# Searching crystals that contain lithium for a target Debye temperature

Which of these 16 crystals that contain lithium has a Debye temperature of 187 K, within 20 K? I calculated the Debye temperature with PET-MAD-S 1.6 in UPET, one candidate at a time.

The mean nearest-neighbour distance of each candidate is already known from earlier calculations, and I list it in the table below.

```
candidate           mean nearest-neighbour distance (Å)
LiAgPdH2 (Cmcm)                                   1.843
Li2AlRh (F-43m)                                   2.580
Li2NbBiO6 (R3)                                    1.964
Li2AlAg (F-43m)                                   2.718
NaLiTa2O4 (P-3m1)                                 2.153
Li2ClF (P4/mmm)                                   2.301
LiAgCl2 (R-3m)                                    2.639
NaLiBrCl (R3m)                                    2.710
Li6MoO6 (R-3)                                     1.912
Li2Ag3Au3 (P-3m1)                                 2.775
LiBeAs (P6_3/mmc)                                 2.415
Li4AgBr2Cl3 (Immm)                                2.621
LiCuAu (Imma)                                     2.640
Li2ZnGeTe2Se2 (P1)                                2.491
LiZnN (P-43m)                                     2.127
LiH (rock salt)                                   2.001
```

I chose the next candidate using a trend from earlier results for crystals that contain lithium: where the mean nearest-neighbour distance is larger, the Debye temperature is mostly lower. I began with Li2ClF and got 514 K. Above the target, so I went to a larger mean nearest-neighbour distance. Li2AlAg (2.718 Å) gives 347 K. Too high. I moved to Li2Ag3Au3, whose mean nearest-neighbour distance is larger at 2.775 Å, and got 182 K. That matches the target of 187 K within the tolerance, so this crystal is the one, found after three runs.